**Which of the crystals of space group I-42m has the wanted band gap**

The aim is to find, among 11 crystals of space group I-42m, a crystal whose band gap is 2.73 eV, to within 0.10 eV. Candidates are calculated one after the other using GFN1-xTB in tblite 0.8.0.

To guide the choice, the mean atomic mass is known for all candidates:

| candidate | mean atomic mass (u) |
|---|---|
| Cu2HgBr4 | 92 |
| CdAg2I4 | 119 |
| Cu2HgI4 | 119 |
| B4SbP3 | 32 |
| HfNb3S8 | 59 |
| B4AsP3 | 26 |
| Si7Sn | 39 |
| SiGe2C5 | 29 |
| Ge7Sn | 78 |
| Ge7Pb | 89 |
| CdCu2I4 | 107 |

Earlier results for crystals of space group I-42m show that those with a higher mean atomic mass mostly have a larger band gap, which helps guide the choice. The search starts with Si7Sn, which gives 0.00 eV. Since the result is below the target, a crystal with a higher mean atomic mass comes next. CdAg2I4, at 119 u, gives 2.75 eV. So this is the crystal in question, and the search stops after two runs.